Mean nearest-neighbour distance of TeSe11 (C2) as a function of biaxial strain in the (001) plane

The aim here is to find the biaxial strain in the (001) plane at which TeSe11 (C2) has a mean nearest-neighbour distance of 2.470 Å, within 0.001 Å. The mean nearest-neighbour distance was calculated with PBE+D3(BJ) in VASP. Runs could be performed only at -1.2, 0, +1.2 and +2.4 %.

The search begins at 0 %, with a result of 2.464 Å.

This falls short of the target. A second run, at −1.2 %, is needed to see which way the value moves, and it gives 2.470 Å.

The result falls within the tolerance, which completes the search after two runs.